At what pressure does the band gap of Cu2O (Pn-3m) come to 0.696 eV (within 0.008 eV)? To find out, we ran LDA (VWN) calculations in FLEUR MaX-R8.1. The structures used here come from an earlier relaxation with PBEsol. Only a fixed set of settings is available for runs, namely 0, 3, 6 and 9 GPa.

The first result, at 0 GPa, is 0.588 eV.

With the first run at one end of the range and its value too low, the remaining choices all lie on one side. Running 6 GPa gives 0.696 eV.

With that, the result is inside the tolerance and no further runs are needed.